# Dependence of the minimum direct gap of KNbO3 (Amm2) on shear strain between [001] and [010]

At which shear strain between [001] and [010] does KNbO3 (Amm2) attain a minimum direct gap of 2.92 eV, to within 0.01 eV? This was determined from PBE calculations performed with VASP 6.6.1. Calculations are available only at the following settings: 0, +1.5, +3 and +4.5 %.

The search started at 0 % with a result of 3.07 eV. Since the initial calculation was performed at the extreme setting and already exceeded the target, the search could continue in one direction only. The setting +3 % was examined next and yielded 2.92 eV. The result is within the tolerance, so no further runs were required.